The aim is to find, among 9 sheets that contain selenium, one with an electron affinity of 4.42 eV to within 0.04 eV. Candidates are calculated one after another using optB88-vdW in SIESTA 5.4.2. The geometries come from an earlier relaxation with r2SCAN+D3(BJ). Each candidate's band gap, from earlier calculations, appears in the table below.

| candidate | form | band gap (eV) |
|---|---|---|
| Bi2Se3 | 2 layers | 1.028 |
| MoSe2 | single layer | 1.483 |
| HfSeS | single layer | 0.922 |
| Mo2SeS3 | 2 layers | 1.020 |
| WMoSe3S | 2 layers | 1.258 |
| BiSbTe2Se | 2 layers | 0.556 |
| Nb2SeS3Br4 | 3 layers | 1.254 |
| AlSe | 4 layers | 1.475 |
| ZrHf3Se8 | 2 layers | 0.616 |

For sheets that contain selenium, earlier results indicate that the electron affinity is mostly smaller where the band gap is larger. This trend guides the choice.

Calculation begins with WMoSe3S, which gives 4.29 eV. A smaller band gap is needed after this low result, and Nb2SeS3Br4, at 1.254 eV, is calculated next, giving 4.39 eV. That crystal meets the target of 4.42 eV, and the search stops here.